The task is to find the pressure at which Pb6SeS5 (C2/m) has a lattice parameter b of 4.16 Å, within 0.01 Å. The calculations use r2SCAN in VASP. Results can be obtained at 0, 1, 2 and 4 GPa only.

The first run is at 1 GPa and gives 4.23 Å. So far the value is too high. It is known that pressure usually shortens the lattice parameters. This points to 4 GPa as the next setting. The result is 4.16 Å. This matches the target of 4.16 Å within the tolerance. The search stops here.